## Finding a match for a given minimum direct gap in crystals that contain gallium

There are 12 crystals that contain gallium. We need one with a minimum direct gap of 2.1 eV within 0.1 eV. Each candidate is run separately with PBEsol in Quantum ESPRESSO 7.5. The crystal structures were relaxed beforehand with LDA. Known mean atomic mass for all candidates:

```
candidate,structure,mean atomic mass (u)
ZnGa2Se2S2,Cmm2,61
GaCuSe2,I-42d,73
Ga3AsP2,I-4m2,58
Ga3InO6,R3,42
ScGaN2,R-3m,36
Sc3GaIn2N6,C2/m,43
ScAlGaN3,Imm2,31
Ga2O3,C2/m,37
Ga3AsP2,Imm2,58
Y3GaN4,R-3m,49
Al3GaAsP3,R3m,40
Ga4InN5,R3m,46
```

For crystals that contain gallium, earlier results show a trend: those with a higher mean atomic mass mostly have a smaller minimum direct gap. The search uses this. Run 1 is Ga4InN5. The minimum direct gap comes out at 0.7 eV. Too low, so we look for a lower mean atomic mass. ScAlGaN3 has 31 u. It gives 2.0 eV. That matches the target of 2.1 eV. This is the crystal sought.